Which of 15 crystals that contain phosphorus has a density of 3.2 g/cm³, within 0.1 g/cm³? To find out, the density is calculated with PBE+D3(BJ) in GPAW, one candidate at a time.

We already have the mean atomic mass of each crystal, as listed here.

| candidate | structure | mean atomic mass (u) |
|---|---|---|
| GaAlP2 | P-4m2 | 39.7 |
| Ga3As2P | Cm | 65.0 |
| VInP2I2 | P-6m2 | 80.3 |
| RhP4 | Immm | 45.4 |
| AlB7P8 | P-6m2 | 21.9 |
| AsP | R3m | 52.9 |
| Al2GaAs2P | Imm2 | 50.8 |
| Al4As2PN | Pmm2 | 37.8 |
| In3SbP2 | P3m1 | 88.0 |
| CaCu2P2 | I4/mmm | 45.8 |
| AlBPN | R3m | 20.7 |
| Ga2AsP | Pmn2_1 | 61.3 |
| PCl5 | P2_1/c | 34.7 |
| Al2SbP | P-6m2 | 51.7 |
| AlGa3Sb2P2 | Amm2 | 67.7 |

A pattern from earlier results for crystals that contain phosphorus helps here: those whose mean atomic mass is higher mostly have a density that is higher. The first candidate is VInP2I2, with a density of 5.3 g/cm³. The value is above the target, so the next choice is RhP4, with a lower mean atomic mass of 45.4 u, and it gives 5.1 g/cm³. The result is too high. Aiming lower, we pick a candidate with a lower mean atomic mass, namely AlBPN with 20.7 u, and obtain 3.0 g/cm³. The last two results, taken along a straight line, suggest a mean atomic mass of about 23.1 u. Among the remaining candidates, AlB7P8 with 21.9 u lies closest. Its result is 2.3 g/cm³. The result for AlB7P8 moved away from the target, against the rule of thumb, so mean atomic mass is not all that counts. The search continues. Since the result is too low, the search turns to Al4As2PN, whose mean atomic mass is higher at 37.8 u. Its result is 3.2 g/cm³. The value lies within the tolerance, which makes this crystal the answer to the search.